Using UPET at the PET-OMAD-S level, we search for the biaxial strain in the (010) plane at which the volume per atom of ZrCu (Cm) equals 16.74 Å³ within 0.04 Å³. The available runs are restricted to settings of -3, -1.5, 0, +1.5 and +3 %.

The first run, at 0 %, gives 16.86 Å³.
The current value is too high. As stretching a crystal usually gives it more volume, the appropriate next setting is -3 %, for which the calculation returned 16.46 Å³.
From a linear estimate through the last two points, the target is expected near -0.9 %. We therefore run at -1.5 %, the closest available setting, and obtain 16.65 Å³.
Results for the neighbouring settings -1.5 % and 0 % lie on either side of the target of 16.74 Å³, and neither is within the tolerance. The best available setting is thus -1.5 %, which gives 16.65 Å³. Interpolating linearly between the two results yields an estimate of about -0.9 %.